PBEsol calculations in GPAW are used to find the biaxial strain in the (100) plane at which the mean nearest-neighbour distance of ZnAlInTe2S2 (C2) equals 2.4120 Å to within 0.0006 Å. Runs are available at -1.6, -0.8, 0, +0.8 and +1.6 % and at no other settings.

At 0 %, the starting point, the calculation yields 2.4175 Å.

The value obtained so far is too high. Since stretching a crystal usually moves its atoms apart, the next run uses −1.6 %, which gives 2.4118 Å.

This is within the tolerance, so the search is complete.

By interpolation, the setting for exactly 2.4120 Å lies at about −1.544 %.